The share of Zr replaced by Nb at which ZrC (rock salt) attains a chosen bulk modulus

We ask at which share of Zr replaced by Nb the bulk modulus of ZrC (rock salt) reaches 311.9 GPa, within 5.0 GPa, and answer this with PBEsol calculations in VASP. Runs are available at 0, 25, 50, 75 and 100 % and at no other settings.

Our first calculation was done at 75 %. It yields 298.4 GPa. This is too low. We needed a second point to see which direction helps and chose 25 %, which gives 256.3 GPa. Following a straight line through the two most recent runs, we expect the target around 91 %. At 100 %, the nearest available setting, we obtain 322.1 GPa. Between 75 % and 100 %, two neighbouring settings, the result passes through 311.9 GPa, yet neither run is within the tolerance. We therefore report 100 % as the closest, at 322.1 GPa, and note that linear interpolation gives about 89 %.